We sought the strain along [001] under uniaxial stress at which the density of GaCuW2O8 (P2) reaches 8.14 g/cm³ to within 0.01 g/cm³, using r2SCAN calculations in the unnamed code. Runs are available at -3.6, -2.4, -1.2 and 0 % and at no other settings.

The first calculation, at −1.2 %, gave 8.17 g/cm³. It is known that stretching a crystal usually lowers its density. With the current value too high, the search moved to 0 %, where the result was 8.14 g/cm³. The result is within the tolerance, and no further runs were needed. In total the search took two runs.